### Setting the density of ZnCdO2 (P3m1) through the choice of pressure

Target: a density of 6.29 g/cm³ for ZnCdO2 (P3m1), give or take 0.04 g/cm³. The setting to find is the pressure. Calculations are done with PBEsol in Quantum ESPRESSO. The available settings are 0, 5, 10 and 20 GPa. There are no runs at any other setting.

We start at 5 GPa. That gives 6.53 g/cm³. Current value: too high. The physics says that pressure raises the density, so the next setting is 0 GPa, and it yields 6.28 g/cm³. That is close enough to 6.29 g/cm³, within the tolerance, so the search ends after two runs. If we interpolate between runs, the value 6.29 g/cm³ falls at about 0.20 GPa.